We seek the biaxial strain in the (0001) plane for which the strain normal to the plane of GaIn3S6 (R3) equals -1.9 % within 0.3 %. The calculations are done with revTPSS using VASP 6.6.1. Calculations could be carried out at -3, -1.5, +1.5 and +3 % and at no other settings.

We begin at +3 %. The result is -2.6 %. The result so far is too low. It is known that a crystal that is stretched in a plane usually gets thinner across it. The next run therefore uses -1.5 %. It gives 1.3 %. Fitting a straight line to the last two runs points to about +2.2 %. We take +1.5 % as the nearest option. The result is -1.3 %. Between +1.5 % and +3 % there is no further setting to try. The target of -1.9 % falls between their results, yet neither is close enough. Of the two, +1.5 % comes closest with -1.3 %. A straight line through both results crosses the target at roughly +2.2 %.